Matching a required maximum atomic spin moment within a set of crystals that contain palladium

This search looked for a crystal among 14 crystals that contain palladium whose maximum atomic spin moment was 1.859 μB to within 0.100 μB. Each candidate was calculated separately with PBE in FLEUR MaX-R8.1. Earlier calculations had already given density of states near the Fermi level for every candidate. These values are listed below.

```
candidate,structure,DOS within 0.2 eV of the Fermi level (states/eV per atom)
Zn2FePd,P4/mmm,0.484
FePdB2,Amm2,0.390
Co5Pd,P-6m2,0.949
Fe4PdPt3,Cmmm,0.660
MnFePd6,Fm-3m,0.813
Mn2Ag3Pd3,I4mm,0.338
Fe5Pd,P-3m1,0.995
Fe5Co2Ni2Pd,P4/mmm,1.145
FeNi3PdPt3,P-4m2,0.960
Ni2Pd,P6_3/mmc,2.014
VPd2Pb,Heusler,1.054
Ni2Pd,Immm,1.666
Co2PdPt,Cmmm,1.184
Fe2Ni2PdPt,P2/m,0.858
```

Candidates were picked using a trend seen in earlier results for crystals that contain palladium, where those with a higher density of states near the Fermi level mostly showed a smaller maximum atomic spin moment. The first candidate was Ni2Pd (Immm), with a maximum atomic spin moment of 0.769 μB. The value was too low. The search moved to a lower density of states near the Fermi level with Fe5Co2Ni2Pd (1.145 states/eV per atom), which gave 2.915 μB. The value was too high. The search moved to a higher density of states near the Fermi level with Co2PdPt (1.184 states/eV per atom), which gave 1.951 μB. With a result within the tolerance around the target of 1.859 μB, this crystal was taken as the match after three runs.